## AlGaIn2Sb2As2 (Cm): setting the band gap by means of strain along [001] under uniaxial stress

Calculations with LAK in VASP are carried out at several settings of strain along [001] under uniaxial stress in order to determine where the band gap of AlGaIn2Sb2As2 (Cm) reaches 0.64 eV, within 0.01 eV. The geometries were taken from an earlier relaxation carried out with r2SCAN. Calculations are available only at the following settings: -1.6, -0.8, 0, +0.8 and +1.6 %.

The search begins at +0.8 %, where the result is 0.53 eV. Being below the target, this result calls for a second run to show the direction of change. At -0.8 %, the value is 0.64 eV. This result is within the tolerance, and the search ends after two runs.